Choice of biaxial strain in the (001) plane for a target volume per atom in TiFeH2 (Cmmm)

I ask at which biaxial strain in the (001) plane the volume per atom of TiFeH2 (Cmmm) reaches 7.33 Å³, within 0.01 Å³, and answer it with CHGNet 0.3.0 calculations in the chgnet package. Calculations can be done at -2.4, -1.6, -0.8 and 0 % and at no other settings.

A first calculation at -2.4 % yields 7.27 Å³. The value so far is too low. Since stretching a crystal usually gives it more volume, I move to -0.8 %, which gives 7.35 Å³. I choose -1.6 % next, a setting between -2.4 % and -0.8 %, whose results enclose the target. It yields 7.30 Å³. No available setting meets the target. The neighbouring settings -1.6 % and -0.8 % give results on either side of 7.33 Å³, and neither is close enough. I report -0.8 % as the closest, with 7.35 Å³, and estimate by linear interpolation that the target would be reached at about -1.12 %.